Selecting among crystals that contain iron by net spin moment per atom

The aim was to identify which of 11 crystals that contain iron had a net spin moment per atom of 0.911 μB within 0.050 μB. Candidates were calculated one after the other with PBEsol in FLEUR. Structural relaxation had been performed beforehand with r2SCAN. Prior calculations supplied the density of states near the Fermi level for the candidates, which is tabulated as follows.

| candidate | structure | DOS within 0.2 eV of the Fermi level (states/eV per atom) |
|---|---|---|
| Sr2FeSnO6 | Fm-3m | 0.39 |
| LaFeO3 | cubic perovskite | 0.47 |
| Fe2NiSn | F-43m | 0.77 |
| GaFe5 | Cmmm | 0.81 |
| Fe2CoSn | F-43m | 0.74 |
| TiFeO3 | R3c | 0.52 |
| Fe7Co | Fm-3m | 1.26 |
| FePdTe2 | P-3m1 | 1.25 |
| InFeCo2 | Heusler | 0.40 |
| GaFe2Co | F-43m | 0.87 |
| ThFe2 | I4/mmm | 1.25 |

For crystals that contain iron, earlier results indicated that the net spin moment per atom was mostly larger when the density of states near the Fermi level was higher. The choice of candidates followed this trend. We began with Sr2FeSnO6, which gave 0.375 μB. As the result was too low, Fe2CoSn followed, with a higher density of states near the Fermi level of 0.74 states/eV per atom. It gave 1.372 μB. Drawing a straight line through the last two results gave an estimated density of states near the Fermi level of about 0.58 states/eV per atom. The closest remaining candidate was TiFeO3, with 0.52 states/eV per atom, which gave 0.800 μB. The search terminated after three runs without identifying the wanted crystal. Its density of states near the Fermi level was constrained by the results and the guiding rule to lie between 0.52 states/eV per atom and 0.74 states/eV per atom, yet the untried candidates all lay outside this range. The result closest to it was 0.800 μB, obtained for TiFeO3.